## Locating a prescribed density among crystals that contain oxygen

Question: which of the 11 crystals that contain oxygen has a density of 5.43 g/cm³, within 0.20 g/cm³? The density is calculated with SevenNet-l3i5 in SevenNet 0.13.0, one candidate at a time. The mean atomic mass of each candidate is already known:

```
candidate,structure,mean atomic mass (u)
BaTi2PbO6,I4mm,54
PbO2,rutile,80
GeAsO3,Fm-3m,39
CO2,P6_422,15
KLaPdO3,C2/m,55
Al2SiO5,P-1,20
ScAu2BiO4,P-3m1,89
SrAl2Ge2O8,P-3,32
Mg2SnO3,Immm,36
PbSb2O6,P-31m,61
Sr2RhO4,I4/mmm,49
```

Among crystals that contain oxygen, a higher mean atomic mass has mostly gone with a higher density in earlier results. The choice of candidate follows this trend.

The first candidate is Sr2RhO4. Its density: 5.72 g/cm³. Too high. Next candidate, lower in mean atomic mass: GeAsO3 (39 u), with 5.52 g/cm³. The result matches the target 5.43 g/cm³, so this is the crystal looked for. The search stops after two runs.